### Screening crystals of four elements by density of states near the Fermi level

Using PBE+D3 in VASP, we calculate the density of states near the Fermi level of candidates from a set of 12 crystals of four elements, one at a time, until one lies within 0.02 states/eV per atom of 0.33 states/eV per atom. We did not relax the structures with the same method. They had already been relaxed with PBE+D3(BJ).

The following table gives the known mean atomic mass for each candidate.

```
candidate    structure  mean atomic mass (u)
CdAg2GeO4        P-3m1                  58.1
GaAgSeS           P3m1                  72.2
CdAu2GeO4        P-3m1                  80.4
Ag2SiPbO4         Pmmm                  64.4
Ga2Hg2TeSe3       P3m1                 113.1
Cu2SiPbO4         Pmmm                  53.3
Li2SiPbO4         Pmmm                  39.1
Al2B2PN3           R3m                  18.6
Al2B2SbN3          R3m                  29.9
Na2SiPbO4         Pmmm                  43.2
Na2Ga2TeSe3       P3m1                  68.7
NaGaSeS           P3m1                  50.9
```

For crystals of four elements, earlier results suggest that the mean atomic mass and the density of states near the Fermi level rise together: a higher mean atomic mass mostly means a higher density of states near the Fermi level. The choice of candidate follows this rule.

Our first candidate, Na2SiPbO4, gives a density of states near the Fermi level of 0.20 states/eV per atom. The value is below the target, so we go to a higher mean atomic mass. CdAg2GeO4, with 58.1 u, gives 0.34 states/eV per atom. Its value is close enough to 0.33 states/eV per atom, which makes it the crystal we wanted. The search took two runs.